**Finding the shear strain between [110] and [001] that gives Cd5Te4Se (I-4) a chosen band gap**

The aim is to find the shear strain between [110] and [001] at which the band gap of Cd5Te4Se (I-4) reaches 0.284 eV, within 0.007 eV. Calculations with LDA in CP2K answer this. Before these calculations, all structures were relaxed with r2SCAN. Runs could be carried out at 0, +2.25, +4.5 and +6.75 % and at no other setting.

Starting at 0 %, the calculation returns 0.425 eV. The first run was made at an extreme setting. Its result was too high. This left only the settings on one side as candidates. The next choice was +2.25 %, which gave 0.380 eV. A linear estimate puts the target at roughly +7.1 %. The nearest setting, +6.75 %, gives 0.281 eV. With this result, the target of 0.284 eV is met within the tolerance. The search is complete.